The aim is to find the biaxial strain in the (0001) plane at which MnSnO3 (R3c) has a mean nearest-neighbour distance of 2.052 Å, within 0.002 Å. The runs were made with PET-OMat-S in UPET 0.3.1. For this question the available settings are -4.5, -3, -1.5 and 0 %. No other values can be computed.

The first run, at 0 %, gives 2.087 Å. It is known that stretching a crystal usually moves its atoms apart. As the value obtained so far is too high, the search moves to -3 %, and the result there is 2.063 Å. A linear estimate from the last two results places the target near -4.4 %, so the next run is at -4.5 %, the closest setting. It gives 2.052 Å. This is within the tolerance of the target, so the search ends after three runs.